# Targeting a specified density in HfTaNb2C4 (P-6m2) through control of strain along [0001] under uniaxial stress

This search seeks the strain along [0001] under uniaxial stress for which HfTaNb2C4 (P-6m2) has a density of 9.11 g/cm³, with a tolerance of 0.01 g/cm³. Each run is a PBE calculation performed in VASP 6.6.1. Within this study, a crystal can be evaluated at -2.25, -1.5, -0.75 and 0 % only.

The search begins at 0 %, where the result is 9.07 g/cm³. The result up to this point is too low. Given that stretching a crystal usually lowers its density, the setting -0.75 % is examined next. It gives 9.11 g/cm³. The result lies within the tolerance, so the search is concluded.